For Ge (diamond), the strain along [001] under uniaxial stress is varied until the volume per atom reaches 22.74 Å³, within 0.02 Å³. Each value comes from r2SCAN in VASP. Settings available for runs: -1, 0, +1 and +2 %. Intermediate values are not covered.

A first run at 0 % yields 22.84 Å³.

So far the result is too high. It is known that stretching a crystal usually gives it more volume, so -1 % is the next setting to try. It gives 22.73 Å³. The result lies within the tolerance, and the search ends after two runs.